Biaxial strain in the (001) plane required for a target volume per atom in Ca3SiSe (Imma)

Calculations with MACE-MPA-0+D3(BJ) in MACE 0.3.16 were used to find the biaxial strain in the (001) plane at which the volume per atom of Ca3SiSe (Imma) came to 28.54 Å³, to within 0.05 Å³. Runs were available for -3, -2, -1 and 0 %, and only for these.

The search began at -1 %, which gave 28.91 Å³. The value so far was too high. Because stretching a crystal usually gives it more volume, the next run used -3 %, which gave 28.21 Å³.

A straight line through the last two runs reached the target at about -2.1 %. The nearest available setting was -2 %, which gave 28.56 Å³. The search ended here, since the result was within the tolerance.